Task: find the strain along [100] under uniaxial stress at which the uniaxial stress of Mg4SiGe (P4/mmm) reaches -1.87 GPa within 0.30 GPa, using PET-MAD-S 1.6+D3(BJ) calculations in UPET. Runs are possible only at -3, -1.5, +1.5 and +3 %.

The run at +3 % comes out at 3.20 GPa. Value too high. Since more stretching needs more tensile stress, next: +1.5 %, giving 1.65 GPa.

The last two runs, joined by a straight line, point to about -1.9 %. At -1.5 %, the closest available, the result is -1.81 GPa. This matches -1.87 GPa within the tolerance. The search ends after three runs.